### The volume per atom of crystals that contain beryllium and the search for a prescribed value

A volume per atom of 22.99 Å³, within 0.40 Å³, is to be found among 10 crystals that contain beryllium. Calculations with PBE in VASP 6.6.1 are carried out for one candidate at a time.

The candidates are listed below together with their mean atomic mass, which is already known.

```
candidate       structure  mean atomic mass (u)
ZnBe5Cd3Hg3S12       P31m                 59.76
V2BeIn2              Cmce                 68.11
BeSnAs2               R3m                 69.39
KBe2BCl2O3            R32                 20.76
BeS             NiAs type                 20.54
Be3BiN               Pmmm                 50.00
Tm6Be15Fe8          Fm-3m                 55.02
LiBe2GePb          P4/nmm                 60.96
Zn2BeHg2Te5           R3m                117.90
ZnBe2Al2Ni             Pm                 32.68
```

Among crystals that contain beryllium, earlier results indicate that the volume per atom is mostly larger where the mean atomic mass is higher. The candidates are selected with this in mind. As the first candidate, V2BeIn2 is taken. Its volume per atom comes out as 16.83 Å³. To raise the result, a crystal with a higher mean atomic mass is required, and Zn2BeHg2Te5, with 117.90 u, is selected. It gives 30.96 Å³. The value is too high. The next candidate is therefore BeSnAs2, whose mean atomic mass is lower, at 69.39 u, and for which 22.95 Å³ is obtained. With this, the crystal that was sought has been found.